This search looks for the biaxial strain in the (0001) plane that brings the band gap of MgGeN2 (P3m1) to 1.40 eV. A deviation of up to 0.01 eV is accepted. All runs use G0W0@PBE in VASP 6.6.1. Structural relaxation was done separately, using PBEsol. The set of possible settings was limited to -0.5, 0, +0.5 and +1 %.

At 0 %, the calculation yields 1.31 eV. This undershoots the target. To learn which way to move, we try +1 %. The result is 1.12 eV. Fitting a straight line to the last two runs points to about -0.47 %. We take -0.5 % as the nearest option. The result is 1.39 eV. The tolerance is met, and the search stops after three runs.